The task in this exercise is to find the share of Sr replaced by Ca that brings the maximum zone-centre vibration frequency of SrSe (rock salt) to 198 cm⁻¹, to within 2 cm⁻¹, using PBEsol as implemented in VASP 6.6.1. Calculations are available only at the following settings: 0, 25, 75 and 100 %.

Starting at 0 %, the calculation yields 149 cm⁻¹. Since the opening run sat at an end of the available settings and fell short of the target, the search can move in one direction only. The next candidate is 75 %, which yields 188 cm⁻¹. A straight line through the last two runs reaches the target at about 94 %. The nearest available setting is 100 %, which gives 199 cm⁻¹. This is within the tolerance, so the search ends.

The table below lists every run described above, in the order in which it was made.

```
share replaced (%),max. vibration at Γ (cm⁻¹)
0,149
75,188
100,199
```